For In2TeS (Pmn2_1), the task is to find the strain along [001] under uniaxial stress at which the static permittivity comes to 16.8, give or take 0.1. The runs were done with r2SCAN in the unnamed code. Keep in mind that we can only run the calculations at -1, 0, +1 and +2 %, so the answer has to be one of those settings.

I started at 0 %, which gives 15.5.

This is below the target. With only one point it is not clear in which direction to move, so I tried +2 % next, which gives 16.8.

That is within the tolerance, so the search stops here.